At what pressure does the Fermi velocity of NiPtSi (half-Heusler) reach 7.18 ×10⁵ m/s, within 0.03 ×10⁵ m/s? Calculations with r2SCAN in the unnamed code answer the question. Runs were possible at a fixed set of values, namely 0, 5, 10, 15 and 20 GPa.

The search begins at 0 GPa, which gives 7.01 ×10⁵ m/s.

Starting at one end of the range gave a value below the target. The search can now only go in one direction. It continues with 10 GPa. The result there is 7.36 ×10⁵ m/s.

By a linear estimate, the target lies near 4.9 GPa. The next run uses the closest setting, 5 GPa. It returns 7.19 ×10⁵ m/s.

The value falls within the tolerance. With three runs, the search is complete.